We wanted to find the biaxial strain in the (001) plane at which In7Sb3As3P (Imm2) had a volume per atom of 30.156 Å³, give or take 0.040 Å³. For that we ran PET-OMAD-S in UPET. Only the settings -3, -2, -1 and 0 % are admissible for the calculations.

At 0 %, the starting point, the calculation gave 30.414 Å³.
Since stretching a crystal usually gives it more volume, and our value was too high, we went to -2 % next. It came out at 29.911 Å³.
We drew a straight line through the last two points, which hit the target near -1.0 %. We ran at -1 %, the closest setting we had, and got 30.163 Å³.
That was within the tolerance, so we stopped there.